Task: among 13 crystals that contain niobium, find one with a volume per atom of 10.977 Å³, within 0.300 Å³. I compute one candidate at a time, using LDA in VASP. I already have the mean atomic mass for each candidate. It is listed here:

| candidate | structure | mean atomic mass (u) |
|---|---|---|
| NaCaHfNbO6 | F-43m | 43 |
| ScNbO4 | P2/c | 34 |
| TiNbO4 | I-4m2 | 34 |
| Sr2NbAlO6 | P4/mmm | 39 |
| Ta2NbN3 | P-6 | 83 |
| TaNbSb2 | Imm2 | 129 |
| TiNb2CoCu6 | P4mm | 67 |
| TiNbPb2O6 | P4/mmm | 65 |
| Li2NbVO6 | R-3 | 25 |
| NbW2 | CdI2 type | 154 |
| NbGe | rock salt | 83 |
| Ti2NbC2N | I4mm | 38 |
| Nb3Si | Cu3Au type | 77 |

For crystals that contain niobium, I know from earlier results that the volume per atom is mostly larger when the mean atomic mass is higher. I pick candidates accordingly.

The first calculation, for TiNbPb2O6, gives 12.362 Å³. Too high. Moving to a lower mean atomic mass, the next choice is NaCaHfNbO6 (43 u), which yields 12.572 Å³. NaCaHfNbO6 went the wrong way, contrary to the rule of thumb. The mean atomic mass does not decide everything. The search goes on. To bring the value down, Li2NbVO6 is taken next, with a lower mean atomic mass of 25 u. It gives 9.533 Å³. Too low a result was obtained, and the next candidate, Sr2NbAlO6, was picked for its higher mean atomic mass of 39 u. Its result is 11.661 Å³. The result is above the target, so the next pick has a lower mean atomic mass. That is ScNbO4, with 34 u, and it gives 11.250 Å³. This crystal fits, which ends the search.